### Searching crystals of space group C2/c for a target maximum zone-centre phonon frequency without LO shift

This search goes through 8 crystals of space group C2/c to find one with a maximum zone-centre phonon frequency without LO shift of 493 cm⁻¹ within 100 cm⁻¹. Candidates are calculated one by one using rVV10 in the unnamed code.

Before starting, here is the mean atomic mass of every candidate, taken as known.

```
candidate  mean atomic mass (u)
N                          14.0
HSeC2                      26.0
ZnMoO4                     37.6
HgH3CSO3                   32.9
HgO                       108.3
H4C4NO                      8.2
H8C14N                      8.3
SnF4                       38.9
```

Within crystals of space group C2/c, earlier results link the two properties. Crystals with a higher mean atomic mass mostly have a lower maximum zone-centre phonon frequency without LO shift, and we pick the next candidate with this in mind. The search begins with HgH3CSO3. Its maximum zone-centre phonon frequency without LO shift is 3089 cm⁻¹. That is too high, so we move to a crystal with a higher mean atomic mass: SnF4, at 38.9 u. It gives 501 cm⁻¹. This is the one we were looking for, found after two runs.